Finding the number of layers at which MoSeS (P6_3mc) reaches a target band gap

At what number of layers does MoSeS (P6_3mc) reach a band gap of 1.67 eV, within 0.08 eV? Calculations with PBE+D3(BJ) in GPAW 26.7.0 can answer that, as follows. Runs can be set up at 1, 2, 3 and 5 layers, but not at any setting other than these.

I started at 3 layers, which gives 0.23 eV. The value is below the target. With only one point the direction is unknown, so I tried 5 layers next, which gives 0.00 eV.

The direction was wrong. Going the other way, to 2 layers, the result is 0.86 eV. The direction was right, but the step was too short. At 1 layer the result is 1.66 eV. This result is close enough to 1.67 eV, and the search ends after four runs.